### Searching crystals that contain titanium for a given elastic constant C44

This part of the data set asks which of 12 crystals that contain titanium has an elastic constant C44 of 68 GPa, within 5 GPa. The elastic constant C44 is calculated for one candidate at a time with r2SCAN in the unnamed plane-wave code.

The following table collects the formation energy of the candidates, as found in earlier calculations.

| candidate | structure | formation energy (eV/atom) |
|---|---|---|
| TiMoSi | P3m1 | -0.05 |
| TiAlC2 | P4/mmm | -0.21 |
| TiCo2Si2 | I4/mmm | -0.56 |
| TiH2 | I4/mmm | -0.55 |
| HfTiAsC | P4/mmm | -0.49 |
| Ti2MoCN2 | I4/mmm | -1.24 |
| TiMoN | R3m | -0.87 |
| TiAlCuW | F-43m | 0.08 |
| Ti2C | Fd-3m | -0.80 |
| Zr2TiNbN4 | P-6m2 | -1.69 |
| Ti3Ru2 | I4/mmm | -0.70 |
| ZrTiVN3 | P3m1 | -1.62 |

Within crystals that contain titanium, previous results show an opposite trend between the two properties: as the formation energy increases, the elastic constant C44 mostly decreases. The next candidate is chosen with this in mind.

Zr2TiNbN4 is calculated first, with a result of 104 GPa.

To bring the result down, the search picks a crystal with a higher formation energy: ZrTiVN3 (-1.62 eV/atom). It gives 202 GPa.

With ZrTiVN3, the result went the wrong way. This shows that the formation energy is not the only factor, and the search continues from here. To bring the result down, the search picks a crystal with a higher formation energy: TiAlC2 (-0.21 eV/atom). It gives 103 GPa.

That is above the target. The next candidate therefore has a higher formation energy: TiAlCuW, at 0.08 eV/atom, which gives 71 GPa.

This crystal fits the search, and no further candidates are needed.